Tuning the strain along [100] under uniaxial stress to reach a chosen band gap for Ga2In2AsP3 (Pmm2)

The exercise asked at which strain along [100] under uniaxial stress the band gap of Ga2In2AsP3 (Pmm2) reached 0.569 eV, within 0.005 eV. Calculations with PBE+D3 in GPAW were used to answer it. Before these calculations, the crystal structures had been relaxed with PBEsol. The available settings were -2, -1, 0, +1 and +2 %, and no calculations were made between or beyond them.

The first run, at 0 %, gave 0.636 eV. The value was too high. Since one run could not tell us the direction, we tried -1 % next and obtained 0.607 eV. From the last two runs, a linear estimate put the target at about -2.3 %. The nearest setting we could use was -2 %. It gave 0.569 eV. The result was close enough to 0.569 eV, within the tolerance, and the search stopped here.